The question here is which of 10 zinc-doped crystals has a maximum gap near the Fermi level of 2.200 eV, to within 0.100 eV. We calculate the maximum gap near the Fermi level for one candidate at a time with HSE06 in the unnamed plane-wave code. The distance to the site's neighbours of each candidate is already known from earlier calculations and is listed below.

| candidate | crystal structure | defect | mean distance to neighbours (Å) |
|---|---|---|---|
| GaCd2AgTe4 | I-42m | Zn-doped, cell of 32 atoms | 2.6567 |
| Cu2HgSiTe4 | I-42m | Zn-doped, cell of 40 atoms | 2.7032 |
| SnS | Pnma | Zn-doped, cell of 32 atoms | 2.2801 |
| MgAg2SnTe4 | I-42m | Zn-doped, cell of 40 atoms | 2.7066 |
| In4CuAg3Te8 | P-4 | Zn-doped, cell of 32 atoms | 2.6727 |
| SiO2 | I-42d | Zn-doped, cell of 24 atoms | 1.8938 |
| Ga2TeSe2 | I4_1md | Zn-doped, cell of 40 atoms | 2.5286 |
| AlAgS2 | P3m1 | Zn-doped, cell of 36 atoms | 2.4626 |
| Ga4InCu3O8 | Pmm2 | Zn-doped, cell of 32 atoms | 2.0987 |
| In2Si2O7 | C2/m | Zn-doped, cell of 33 atoms | 2.1513 |

Among zinc-doped crystals, a larger distance to the site's neighbours has mostly gone with a smaller maximum gap near the Fermi level in earlier results. We use this to choose the next candidate.

We start with Zn-doped MgAg2SnTe4, which gives 0.824 eV. This is below the target, so we move to a crystal with a smaller distance to the site's neighbours, namely Zn-doped AlAgS2 (2.4626 Å), which gives 2.695 eV. The last two results, taken on a straight line, reach the target at a distance to the site's neighbours of approximately 2.5272 Å. The candidate closest to this value is Zn-doped Ga2TeSe2 (2.5286 Å), for which the result is 2.177 eV. This is the crystal in question, found after three runs.